For BaZnSO (Cmcm), find the strain along [100] under uniaxial stress at which the mean nearest-neighbour distance comes to 2.2645 Å within 0.0004 Å. Each run is a calculation with PBEsol+U in the unnamed code. Runs can be done only at -3, -2, -1 and 0 %.

Run one is made at 0 % and gives 2.2731 Å. The value so far is too high. Since stretching a crystal usually moves its atoms apart, the next setting is -1 %, which gives 2.2702 Å. A straight line through the last two runs reaches the target at about -3.0 %. The nearest available setting is -3 %, which gives 2.2644 Å. Here the result meets the target of 2.2645 Å within the tolerance, and the search is finished.